## ZrRu (CsCl type): pressure required for a target Fermi velocity

The pressure is sought at which ZrRu (CsCl type) has a Fermi velocity of 6.487 ×10⁵ m/s, within 0.040 ×10⁵ m/s, using calculations with LDA+SOC in FLEUR MaX-R8.1. The calculations start from structures relaxed earlier with PBEsol. Calculations are available only at 0, 5, 10 and 20 GPa.

The initial run at 0 GPa yields 6.263 ×10⁵ m/s.

The first run, at the extreme end of the available settings, gives a value below the target, so only the settings on one side remain. The next is 5 GPa, which gives 6.515 ×10⁵ m/s. With this value inside the tolerance, no further runs are needed.